**Share of Ni replaced by Rh needed for AlNi2Cu (Pmm2) to reach a target density**

At which share of Ni replaced by Rh does the density of AlNi2Cu (Pmm2) come to 8.9 g/cm³, within 0.1 g/cm³? PBEsol calculations in SIESTA 5.4.2 were used to find out. Runs were possible only at 0, 25, 50, 75 and 100 %.

The starting point was 25 %. The result was 8.1 g/cm³. Too low. A further run at 0 % was made to establish the direction and returned 7.6 g/cm³.

By linear estimate from the two latest runs, the target lay near 65 %. The next run used 75 % and gave 8.9 g/cm³. This satisfied the target value, 8.9 g/cm³, within the tolerance. The search was stopped after three runs.